We look for the share of Pb replaced by Na at which PbSe (rock salt) has a distance to the site's neighbours of 3.11 Å. A deviation of up to 0.01 Å is accepted. Each run is a CHGNet 0.3.0 calculation with the chgnet package. The list of possible settings is fixed: 0, 3.7, 6.25 and 12.5 %. Runs at other settings are not possible.

At 3.7 %, the first calculation gives 3.09 Å. We are below the target. With one point the direction is unclear, so the next run is at 6.25 %. It yields 3.08 Å. That step moved away from the target. Going the other way, we try 0 %. This gives 3.11 Å. That is close enough to 3.11 Å. We stop after three runs.